Task: among 13 crystals of space group Cm, find one with a maximum zone-centre phonon frequency without LO shift of 279.9 cm⁻¹, within 20.0 cm⁻¹. I compute one candidate at a time, using MACE-MPA-0 in MACE. I start from the volumes per atom calculated earlier for each candidate.

| candidate | volume per atom (Å³) |
|---|---|
| ZnCdGe2O4 | 16.1 |
| FePtB | 11.1 |
| LaScTa2Se8 | 28.0 |
| AlGa2In3N6 | 13.6 |
| Ta3W3C5 | 11.6 |
| AlGa2BSb4 | 26.8 |
| V5P4Br4 | 19.9 |
| Zr3W3C5 | 12.5 |
| Y2TaNO8 | 12.9 |
| Ga3As2P | 22.7 |
| La3AlO6 | 14.9 |
| Al3Ga2AsN6 | 11.8 |
| ScIn2BN4 | 12.8 |

Earlier results for crystals of space group Cm show that those with a larger volume per atom mostly have a lower maximum zone-centre phonon frequency without LO shift. I use this to choose candidates. The first calculation, for Zr3W3C5, gives 676.6 cm⁻¹. That is above the target. Next is Ga3As2P, with a larger volume per atom of 22.7 Å³. Result: 334.8 cm⁻¹. Too high. Moving to a larger volume per atom, the next choice is AlGa2BSb4 (26.8 Å³), which yields 420.7 cm⁻¹. The result for AlGa2BSb4 moved away from the target, against the rule of thumb. So the volume per atom is not all that counts. I continue. Since the target has been exceeded, LaScTa2Se8 is chosen for its larger volume per atom of 28.0 Å³, and it gives 273.0 cm⁻¹. So this is the one, and I stop here.